Goal: find, among 12 crystals that contain copper, a crystal with a longitudinal speed of sound of 4.287 km/s, within 0.080 km/s. We run SevenNet-l3i5 in SevenNet on one candidate at a time.

Earlier calculations give us the mean nearest-neighbour distance for each candidate, listed here:

```
candidate           mean nearest-neighbour distance (Å)
Cu3AuO2 (R-3m)                                    1.880
Sr2Cu2SeSF2 (P4mm)                                2.469
CaZrCu2Sn2 (R3m)                                  2.699
Zr2CoCu (Pm)                                      2.682
CuAu2Sn3 (R-3c)                                   2.736
CoCuAu2Sn4 (P2/m)                                 2.656
InCuAgSn (Pmn2_1)                                 2.725
Ce2CuO4 (I4/mmm)                                  2.205
CuAgAu2Sn4 (P2/m)                                 2.787
AlIn2Cu3O6 (P-3m1)                                1.922
BaSrCuP2 (Cmc2_1)                                 2.653
CoNiCuPd (Pmm2)                                   2.487
```

Looking at earlier results for crystals that contain copper, we see that a larger mean nearest-neighbour distance usually comes with a lower longitudinal speed of sound. That tells us where to look.

The first candidate is CuAu2Sn3, which gives 3.105 km/s. Too low. Next is Sr2Cu2SeSF2, whose mean nearest-neighbour distance is smaller at 2.469 Å, and it gives 4.277 km/s. That matches the target of 4.287 km/s within the tolerance, so this crystal is the one we wanted.